Target: a shear modulus of 119 GPa, within 6 GPa. Candidates: 12 crystals that contain hafnium. Method: PET-MAD-S 1.6 in UPET, one calculation per candidate. For every candidate, earlier calculations provide the formation energy, listed below.

| candidate | formation energy (eV/atom) |
|---|---|
| HfSi3Ge2N8 (Cc) | −0.96 |
| ZrHfIn3Au3 (Fmm2) | −0.35 |
| ZrHf2TiCu4Si8 (I4mm) | −0.48 |
| Zr2HfN4 (Imma) | −1.89 |
| HfTaNb2N4 (P-6m2) | −1.48 |
| Hf4AlN3 (P6_3/mmc) | −1.54 |
| Hf3SnTeSe2S5 (Cm) | −1.32 |
| Hf6Al2CN (C2/m) | −0.86 |
| HfTi2CN2 (Immm) | −1.70 |
| HfNbW2Mo2 (Imm2) | −0.06 |
| HfTiPC (P3m1) | −1.01 |
| HfTiC2 (Pmmn) | −1.06 |

For crystals that contain hafnium, earlier data suggest the formation energy and the shear modulus mostly move in opposite directions: a higher formation energy usually means a lower shear modulus. This steers the search.

The search opens with ZrHfIn3Au3, and the result is 32 GPa. Below target. Next is Hf3SnTeSe2S5, chosen for its lower formation energy (−1.32 eV/atom), and it gives 26 GPa. Here the rule of thumb fails: Hf3SnTeSe2S5 lands further from the target. Formation energy is clearly only part of the picture. The search continues. Since the value falls short, we turn to HfTi2CN2, with a lower formation energy of −1.70 eV/atom. The result is 164 GPa. Joining the last two results with a straight line suggests a formation energy near −1.58 eV/atom. Among those left, Hf4AlN3 is nearest with −1.54 eV/atom. It comes out at 121 GPa. This is the crystal we were looking for, found after four runs.